Finding the right biaxial strain in the (001) plane for a chosen minimum direct gap in HfO2 (I4_1/amd)

We look for the biaxial strain in the (001) plane that gives HfO2 (I4_1/amd) a minimum direct gap of 4.840 eV, within 0.020 eV. Each run is an LDA calculation in Elk. The atom positions and cell shapes come from an earlier relaxation with PBE. Runs were possible at a fixed set of settings only. These were -3, -2, -1 and 0 %.

A first calculation at 0 % gives 4.484 eV. The search began at an extreme setting. The result came out too low. Only settings on one side can raise it, so -1 % is next. The new value is 4.599 eV. Fitting a straight line to the last two runs gives about -3.1 %. So the next run is at -3 %. It gives 4.845 eV. The value is within the tolerance. No further runs are needed.

The table below lists every run described above, in the order they were made.

```
strain (%)  minimum direct gap (eV)
0                             4.484
-1                            4.599
-3                            4.845
```